This search targets a mean nearest-neighbour distance of 2.421 Å (within 0.001 Å) for W3MoS8 (P-6m2) by varying the biaxial strain in the (0001) plane. All runs use PBE+D3(BJ) in VASP. The settings available to me were 0, +0.75, +1.5 and +2.25 %, and I have no results in between.

At 0 %, the first calculation yields 2.405 Å. At this point my result was too low. It is known that stretching a crystal usually moves its atoms apart, so the next setting I chose was +1.5 %, and it yielded 2.415 Å.

Following a straight line through the last two runs, the target should lie near +2.40 %. The nearest available setting, +2.25 %, gives 2.421 Å. This matches the target of 2.421 Å within the tolerance, so I stopped the search after three runs.